Solving for the biaxial strain in the (11-20) plane at which HgZnTe2 (R3m) reaches a target mean nearest-neighbour distance

At which biaxial strain in the (11-20) plane does the mean nearest-neighbour distance of HgZnTe2 (R3m) come to 2.7662 Å, within 0.0020 Å? We answer this with MACE-MPA-0 calculations in MACE 0.3.16. Only the following settings can be computed: 0, +1.2, +2.4 and +3.6 %.

We start at 0 %. The result is 2.7388 Å. The value so far is too low. We know that stretching a crystal usually moves its atoms apart. The next setting is therefore +1.2 %. It gives 2.7527 Å. The linear estimate from the last two runs is about +2.4 %. We run the nearest setting, +2.4 %. The result is 2.7673 Å. This is within the tolerance. The search ends.